For Mg4SiSnO8 (F-43m), we look for the share of Mg replaced by Cd at which the density equals 6.707 g/cm³ within a tolerance of 0.100 g/cm³. The answer is found by running PBEsol calculations in the unnamed plane-wave code at several settings. Calculations in this data set can be run only at 0, 25, 50, 75 and 100 %, and no intermediate settings are available.

The first run, at 75 %, gives 6.183 g/cm³. The value is below the target. Since one run alone does not tell in which direction to go, a second one follows at 25 %, giving 4.927 g/cm³. A straight line through the last two runs reaches the target at about 96 %. The nearest available setting is 100 %, and the run there gives 6.741 g/cm³. That result lies close enough to the target of 6.707 g/cm³, and no further runs were needed.